We look for a crystal with a formation energy of -2.1822 eV/atom, allowing 0.1000 eV/atom, among 13 crystals that contain magnesium. One candidate at a time is calculated with PBEsol in VASP.

The mean atomic mass of each candidate is already known and is listed in the table below.

```
candidate     structure  mean atomic mass (u)
MgZr4O8            R-3m                    40
LaMg7            P4/mmm                    39
Mg2Zn2TeSe3          Pm                    68
K2BaMgP2O8        P-3m1                    31
Mg2InCuSe4           P1                    68
MgZnNi4O8           I-4                    32
Mg3Sn2O7         Cmc2_1                    35
Mg2GaAgSe2S2     Pmn2_1                    56
Mg2CdCu3P4        P-42m                    48
MgCuO2           P4/mmm                    30
Mg2GeS2O2            Cm                    31
MgAl4CdS8         F-43m                    36
Mg2ZnCdSeS3          Cm                    50
```

Earlier data on crystals that contain magnesium show a tendency that helps here. Those with a higher mean atomic mass mostly also have a higher formation energy, and the next candidate is chosen accordingly.

The search starts with Mg2GaAgSe2S2, which gives -0.8908 eV/atom.

Because this is too high, we try Mg3Sn2O7, which has a lower mean atomic mass (35 u), and obtain -2.2483 eV/atom.

This is close enough to -2.1822 eV/atom, so this crystal is the answer to the search.